This entry determines, by calculations with AM05 in VASP, the pressure that brings the lattice parameter a of AlIr (CsCl type) to 2.964 Å within 0.001 Å. Only the settings 0, 2, 4, 6 and 8 GPa may be used for the runs.

At 0 GPa, the starting point, the result is 2.986 Å.

It is known that pressure usually shortens the lattice parameters. With the current value too high, the appropriate next setting is therefore 2 GPa, giving 2.979 Å.

A linear estimate from the last two results places the target near 6.3 GPa. The closest setting that can be used is 6 GPa, which yields 2.964 Å.

That result lies within the tolerance, and the search is complete.

For reference, the runs are set out below in the order in which they were made.

| pressure (GPa) | a (Å) |
|---|---|
| 0 | 2.986 |
| 2 | 2.979 |
| 6 | 2.964 |